We want to find the share of Sc replaced by Al at which ScN (rock salt) has a density of 4.020 g/cm³, give or take 0.001 g/cm³. To do so, we run calculations with PBE in Quantum ESPRESSO. The calculations can only be carried out at a fixed set of settings, namely 0, 25, 50, 75 and 100 %.

We begin at 0 %, which gives 4.269 g/cm³.

The first run already used a setting at one end of the available range, and its result came out too high. That leaves only settings on one side to try, so the next run uses 50 %. It gives 4.075 g/cm³.

A straight line through the last two runs reaches the target at about 64 %. The nearest available setting is 75 %, which gives 4.022 g/cm³.

The result has moved toward the target but has not reached it, so we continue to 100 % and get 4.020 g/cm³.

The target of 4.020 g/cm³ has now been reached closely enough, and the search finishes after four runs.